Search over 11 crystals that contain selenium for a band gap of 1.598 eV, within 0.070 eV. One HSE06+D3 calculation per candidate, run in VASP 6.6.1. The table lists the mean nearest-neighbour distance of each candidate, taken from earlier calculations.

```
candidate   structure  mean nearest-neighbour distance (Å)
HgSe             Pnma                                 2.48
Sb3As5Se12         Pm                                 2.48
Hf2TiSe4S2       C2/m                                 2.54
Hf2Sn2SeS7       P3m1                                 2.56
GeSeS              Pc                                 2.27
H4SeCN2      P2_12_12                                 1.16
HgSe           P3_221                                 2.51
MoSe2             R3m                                 2.51
Zr3HfSe12          Cm                                 2.52
In2TeSe            Cm                                 2.70
Ga2Se5           C2/m                                 2.42
```

Among crystals that contain selenium, a larger mean nearest-neighbour distance has mostly gone with a smaller band gap in earlier results. The search uses this to pick candidates.

1. The first candidate is Hf2Sn2SeS7. Its band gap comes out as 1.518 eV.
2. Below target. Next is Zr3HfSe12, with a smaller mean nearest-neighbour distance of 2.52 Å: 1.158 eV.
3. The result for Zr3HfSe12 moved away from the target, against the rule of thumb. Mean nearest-neighbour distance is not all that counts. The search continues. To bring the value up, GeSeS is chosen for its smaller mean nearest-neighbour distance (2.27 Å). Result: 2.766 eV.
4. Too high. HgSe (P3_221), whose mean nearest-neighbour distance is 2.51 Å, is larger in mean nearest-neighbour distance and gives 1.595 eV.

This crystal meets the target within the tolerance. The search stops here.